Which of 13 crystals of space group P-3m1 has a minimum optical phonon frequency of 154.9 cm⁻¹, within 4.0 cm⁻¹? To find out, we calculate the minimum optical phonon frequency for one candidate after another with PBEsol in SIESTA. For each candidate, the mean nearest-neighbour distance is known from earlier work, and the table below summarises it.

\begin{tabular}{lr}
\hline
candidate & mean nearest-neighbour distance (Å) \\
\hline
BaMg2P2 & 2.76 \\
BaPb2P2 & 2.89 \\
La2O3 & 2.43 \\
HfMoN2 & 2.21 \\
Sc3C2Cl & 2.33 \\
Mg2CdBi2 & 3.00 \\
Au3Sn2Sb4 & 2.93 \\
Y2O3 & 2.26 \\
Au3Pd4Sn2 & 2.67 \\
Cd2SnS3 & 2.74 \\
CaMn2Sb2 & 2.72 \\
BaZn2P2 & 2.61 \\
SrAg2S2 & 2.69 \\
\hline
\end{tabular}

Among crystals of space group P-3m1, a larger mean nearest-neighbour distance has mostly gone together with a lower minimum optical phonon frequency in earlier results. We use this to choose the next candidate. A first calculation for BaZn2P2 gives a minimum optical phonon frequency of 96.8 cm⁻¹. Below target. The next choice is HfMoN2, with a smaller mean nearest-neighbour distance of 2.21 Å. Its result is 155.5 cm⁻¹. That does it: HfMoN2 comes out at 155.5 cm⁻¹, within the tolerance of the target, after two runs altogether.